**Which of the crystals of space group R3m has the longitudinal speed of sound we are after?**

In this example we search 11 crystals of space group R3m for one with a longitudinal speed of sound of 4.3 km/s, within 0.2 km/s. Each candidate's longitudinal speed of sound is calculated in turn with PET-OMat-S in UPET 0.3.1. For every candidate we already know the mean atomic mass, as shown in the following table.

| candidate | mean atomic mass (u) |
|---|---|
| Si11GeC2 | 29 |
| Zn5Hg2Te6S | 109 |
| Nb3VWC5 | 57 |
| GaBP2 | 36 |
| ZnBe3Se2S2 | 39 |
| Mg2Hg2TeSe3 | 102 |
| Li2MnCo3O8 | 27 |
| Ni2PtRu2Si10 | 53 |
| Mg4SnTeSe4 | 66 |
| Si13Ge | 31 |
| AlGa4Sb2As3 | 77 |

In earlier results for crystals of space group R3m, the mean atomic mass and the longitudinal speed of sound mostly move in opposite directions, with a higher mean atomic mass going with a lower longitudinal speed of sound. This tells us which candidate to pick. The first candidate is Li2MnCo3O8. Its longitudinal speed of sound comes out as 6.5 km/s. Too high. Following the rule of thumb, we move to a higher mean atomic mass and try Mg4SnTeSe4 (66 u), which gives 4.6 km/s. Using a linear estimate from the last two results, the target should lie at a mean atomic mass of about 72 u. The nearest candidate left is AlGa4Sb2As3, at 77 u, which gives 4.4 km/s. That is close enough to the target of 4.3 km/s, so the search ends with this crystal.